Using PBEsol in GPAW, the formation energy of 15 crystals of space group Immm is calculated one at a time until one comes to −0.809 eV/atom, within 0.100 eV/atom. For reference, these are the mean nearest-neighbour distances of the candidates, known from earlier calculations:

| candidate | mean nearest-neighbour distance (Å) |
|---|---|
| Ti2NbN3 | 2.1088 |
| Ni2Cu3 | 2.4672 |
| TiVGe2 | 2.5491 |
| Si3GeO8 | 1.7868 |
| HfSiSn2O8 | 1.9160 |
| Al3CoPtRh | 2.5245 |
| MgZn3F8 | 2.0104 |
| NiAg2 | 2.6879 |
| Hf2NbN3 | 2.2173 |
| ZrTa2C3 | 2.2340 |
| SiSn3O8 | 1.9060 |
| Sn3SeS2 | 2.8734 |
| Cr2MoB12 | 1.8225 |
| Al3Cu2 | 2.6358 |
| InCuAu2Sn2 | 2.7732 |

What helps here is that, for crystals of space group Immm, earlier results show a larger mean nearest-neighbour distance mostly going with a higher formation energy. I picked candidates on that basis.

The first candidate was MgZn3F8, with a formation energy of −2.596 eV/atom. The value is too low, so the next choice was NiAg2, whose mean nearest-neighbour distance is larger at 2.6879 Å. It came out at 0.211 eV/atom. A linear estimate from the last two results points to a mean nearest-neighbour distance of about 2.4417 Å. I took Ni2Cu3, the nearest of those left with 2.4672 Å, and got 0.033 eV/atom. The result lies above the target. The next candidate was Hf2NbN3, with a smaller mean nearest-neighbour distance of 2.2173 Å, and it gave −1.676 eV/atom. A straight line through the last two results puts the target at a mean nearest-neighbour distance of about 2.3441 Å. Of the candidates left, ZrTa2C3 comes nearest, at 2.2340 Å, and it gave −0.794 eV/atom. Since that is close enough to −0.809 eV/atom, this crystal is the one the search was meant to find, and the search ends after five runs.